Calculations with PBE, run in VASP 6.6.1, can tell us at which strain along [001] under uniaxial stress the density of HfTi2MoC4 (P2/m) comes to 7.944 g/cm³, within a tolerance of 0.008 g/cm³. Only the following settings can be computed: 0, +1.2, +2.4 and +3.6 %.

The search opens at 0 %, with a result of 8.060 g/cm³. With the current result too high, physics offers a clear hint: stretching a crystal usually lowers its density. Following that hint, the search moves to +2.4 %, which gives 7.949 g/cm³. The value now falls within the accepted range around the target, so the search is complete after two runs.